## Finding the biaxial strain in the (110) plane that gives TiVO4 (I-4m2) a target density

The aim is to find the biaxial strain in the (110) plane at which TiVO4 (I-4m2) has a density of 4.068 g/cm³ to within 0.006 g/cm³, using PBEsol in VASP. Calculations can only be run at the following settings: 0, +0.75, +1.5 and +2.25 %.

Starting at 0 %, we obtain 4.115 g/cm³.

The current value is too high. As stretching a crystal usually lowers its density, +0.75 % is the sensible next step, and it gives 4.086 g/cm³.

The last two points, joined by a straight line, meet the target at about +1.22 %. We used +1.5 %, the nearest setting, which gives 4.058 g/cm³.

No available setting hits 4.068 g/cm³ closely enough. It sits between the values for the neighbouring settings +0.75 % and +1.5 %, with +1.5 % the closer at 4.058 g/cm³. A linear estimate between the two reaches the target at about +1.23 %.